Target: a minimum direct gap of 1.096 eV, give or take 0.080 eV. Candidates: 10 crystals of space group Pmc2_1. Method: PBE in GPAW, one crystal per run.

Here is the formation energy of each candidate, known from earlier calculations:

```
candidate  formation energy (eV/atom)
AgSbO2                          -0.73
MgZnSe2                         -0.97
MgZnO2                          -2.03
Zn2SeS                          -0.76
MgZnSi2O6                       -2.25
MgZnTe2                         -0.66
AgBiO2                          -0.66
YNbO4                           -3.04
ZnCdSnO4                        -1.35
LaNbO4                          -3.08
```

In earlier results for crystals of space group Pmc2_1, formation energy and minimum direct gap mostly move in opposite directions: a higher formation energy, a smaller minimum direct gap. That tells us where to look.

We start with AgBiO2, which gives 0.932 eV. The value falls short. A lower formation energy should help, so Zn2SeS, at -0.76 eV/atom. It gives 1.540 eV. Too high, so we go to a higher formation energy: AgSbO2 (-0.73 eV/atom), which gives 1.097 eV. That settles it. This crystal is the one looked for.